**Finding the share of P replaced by N that gives GaP (R-3m) a chosen maximum zone-centre vibration frequency**

The share of P replaced by N is varied until the maximum zone-centre vibration frequency of GaP (R-3m), calculated with PBEsol in the unnamed code, lies within 20.00 cm⁻¹ of 619.34 cm⁻¹. Calculations are available only at 0, 16.7, 66.7, 83.3 and 100 %.

The first result, at 66.7 %, is 748.91 cm⁻¹.

A second run is needed to find the direction, as the value is too high. At 100 % it gives 861.35 cm⁻¹.

The last two runs, joined by a straight line, point to about 28 %. At 16.7 %, the nearest available setting, the value is 627.06 cm⁻¹.

The result is within the tolerance, and no further run is needed.